The target is a phonon-limited resistivity at 300 K of 38.72 μΩ cm, with a tolerance of 1.00 μΩ cm. There are 14 crystals that contain titanium to choose from. We calculate them one at a time, with PBEsol in the unnamed plane-wave code. We already know the Fermi velocity for every candidate from earlier calculations. Here they are.

```
candidate	structure	mean Fermi velocity (×10⁵ m/s)
TiTaW2	P4mm	4.4
Ti2CN	R3m	4.0
TiTaB2	P4/mmm	7.1
TiTaN2	P-6m2	3.9
ZrTiC2	R-3m	5.4
TiTaGe2	P4mm	5.3
TiCu2	P6/mmm	4.1
Ti2O	CdI2 type	3.6
TiAl	P4/mmm	3.7
TiAl	NiAs type	3.1
HfTiN2	P-6m2	5.1
LiTiS2	P-3m1	3.9
TiTaIrMo	F-43m	4.8
TiC	rock salt	5.6
```

We can use earlier results for crystals that contain titanium. In these, a higher Fermi velocity usually comes with a lower phonon-limited resistivity at 300 K. So the Fermi velocity helps us choose.

Our first choice is TiC. For it we obtain 12.46 μΩ cm.

The result is below what we want. We turn to Ti2CN, which has a lower Fermi velocity of 4.0 ×10⁵ m/s. Its calculation gives 16.75 μΩ cm.

The value lies below the target. The next candidate should have a lower Fermi velocity. TiAl (NiAs type) has 3.1 ×10⁵ m/s, and it gives 38.20 μΩ cm.

That is a match. The crystal meets the target of 38.72 μΩ cm, and the search ends after three runs.